**Finding the biaxial strain in the (100) plane at which Al5GaSb4AsP (Pm) reaches a target volume per atom**

We sought the biaxial strain in the (100) plane at which the volume per atom of Al5GaSb4AsP (Pm) reaches 27.0 Å³, within 0.1 Å³, using PBE calculations in VASP. Within this study, runs can be made at -0.75, 0, +0.75 and +1.5 % and at no other setting.

A first calculation at 0 % results in 27.3 Å³.

At this stage the result was too high. It is known that stretching a crystal usually gives it more volume, so -0.75 % was chosen next, giving 27.0 Å³.

Since this result is within the tolerance, no further runs were needed. In total, the search took two runs.